Here we search for the strain along [010] under uniaxial stress at which the density of ZrAlCu (Imma) equals 6.22 g/cm³ to within 0.01 g/cm³, using PBEsol in VASP. Calculations are only available at the following settings: -3, -1.5, 0, +1.5 and +3 %.

To begin with, we calculate at 0 % and get 6.33 g/cm³.

With the value too high at this point, the physics helps: stretching a crystal usually lowers its density. Following that, the next setting is +3 %, which gave 6.22 g/cm³.

With that, the result is within the tolerance and the search is done.